Among 9 crystals that contain germanium, we are looking for one with a band gap of 2.554 eV, within 0.100 eV. We compute the band gap for one crystal after another, using HSE06 in PySCF. The geometry of each crystal comes from an earlier relaxation with PBE. The table below gives the mean atomic mass of each candidate, which we know in advance.

```
candidate	mean atomic mass (u)
SiGeO4 (Cmmm)	27.5
Ge3SnS4 (Cmmm)	58.1
Si3GeSn4 (Cm)	79.0
Si3Ge (P-4m2)	39.2
SiGe3 (P-3m1)	61.5
Ge3SnSe4 (Cmmm)	81.6
Si7Ge (P-43m)	33.7
SiGe (Imm2)	50.4
Si3Ge3SnC (Cm)	54.1
```

Earlier results give a useful rule for crystals that contain germanium: where the mean atomic mass is higher, the band gap is mostly smaller. We let this guide the choice. The first candidate is Si3Ge3SnC, which gives 0.000 eV. With the value below the target, SiGeO4 is tried next for its lower mean atomic mass of 27.5 u. The result is 4.366 eV. Linearly, the last two results point to a mean atomic mass near 38.5 u. The closest candidate still open is Si3Ge at 39.2 u, which gives 0.963 eV. The linear estimate from the last two results is a mean atomic mass of about 33.7 u. We take Si7Ge (33.7 u), the closest one left, and get 1.126 eV. Here is where the search stops. The rule that guided us, together with everything computed so far, puts the mean atomic mass we need somewhere between 27.5 u and 33.7 u, and none of the remaining candidates lies in that range. The nearest result came from Si7Ge, with 1.126 eV, compared with the target of 2.554 eV.